For MoC (WC type), we looked for the biaxial strain in the (0001) plane at which the mean nearest-neighbour distance was 2.195 Å, give or take 0.001 Å. We ran SCAN in GPAW at one setting after another. We could only run calculations at -0.75, 0, +0.75 and +1.5 %, so we limited the search to these settings.

Our first run was at 0 %. It gave 2.188 Å.
At this point the value was too low. We knew that stretching a crystal usually moves its atoms apart, so we chose +0.75 % as the next setting, on the side that this pointed to. It gave 2.195 Å.
That was close enough, and the search ended here.